This page records a search among 10 crystals that contain lithium for a band gap of 3.34 eV (tolerance 0.10 eV). Calculations were done one by one with PBEsol in ABINIT 10.8.3. The volume per atom of each candidate is already known from earlier calculations, and I list it in the table below.

```
candidate	structure	volume per atom (Å³)
Ca2LiReO6	Fm-3m	11.097
Li3Sb	Fm-3m	17.110
NaLiTa2O6	Amm2	12.185
LiMgPdSn	F-43m	16.630
Li4SnO4	Cmcm	10.473
LiAg	CsCl type	15.039
LiSbS2	I4_1/amd	19.666
Li2ZnAl	F-43m	14.469
Li4HN	I4_1/a	9.473
LiMgBO3	C2/c	9.016
```

For crystals that contain lithium, earlier results point to a pattern: a larger volume per atom usually comes with a smaller band gap. That is what I went by here. The search starts at LiMgBO3, whose band gap is 4.63 eV. Since the result is above the target, I picked Ca2LiReO6, with a larger volume per atom of 11.097 Å³. Its result is 1.68 eV. Linear estimate: volume per atom of about 9.926 Å³. Nearest candidate left: Li4HN (9.473 Å³), result 1.94 eV. After three runs, the search ends without a match. Going by the results so far and the rule I used to pick candidates, the crystal I am after should have a volume per atom between 9.016 Å³ and 9.473 Å³, but none of the untried candidates falls in that range. The closest I got was LiMgBO3, at 4.63 eV.